# Screening films that contain gallium for a target ionisation energy

The task is to find, among 11 films that contain gallium, a crystal with an ionisation energy of 6.3 eV, within 0.1 eV. Candidates are calculated one at a time with HSE06@PBE in GPAW 26.7.0. The crystal structures had been relaxed beforehand with PBE. Values of band gap for all candidates are available from previous calculations:

```
candidate       crystal structure                     film  band gap (eV)
Ga5SbP4(100)                 Imm2                    6.0 Å           0.99
Ga6As5P(010)                   Cm                    6.1 Å           0.97
Ga3InN4(10-10)                  –  11 Å, In at the surface           1.39
Al2Ga2PN3(110)               Fmm2                    9.5 Å           1.70
Ga3AlN4(010)                   Cm                    8.0 Å           3.05
GaInS3(010)                    Cm                    5.7 Å           2.33
Al2GaAs3(100)                   –   8 Å, As at the surface           1.83
GaAlN2(100)                Pmn2_1                    6.3 Å           3.47
Ga3As2P(010)                 Imm2                   18.0 Å           1.58
Al2GaInN4(100)                I-4                    4.6 Å           1.39
Ga5Sb3As2(110)                  –  11 Å, As at the surface           0.84
```

Earlier results for films that contain gallium show that a larger band gap mostly comes with a higher ionisation energy. This trend guides the choice of candidates.

The first candidate is GaInS3(010), with a calculated ionisation energy of 6.8 eV.

The result is too high. The next candidate, Al2Ga2PN3(110), has a smaller band gap (1.70 eV) and gives 5.0 eV.

Since the value falls short of the target, a crystal with a larger band gap is chosen next. This is Al2GaAs3(100), at 1.83 eV, which gives 5.6 eV.

The search ends without a match. From the results so far and the rule that guided the search, the wanted crystal should have a band gap between 1.83 eV and 2.33 eV, but none of the untried candidates lies in that interval. The closest result was that of GaInS3(010), at 6.8 eV.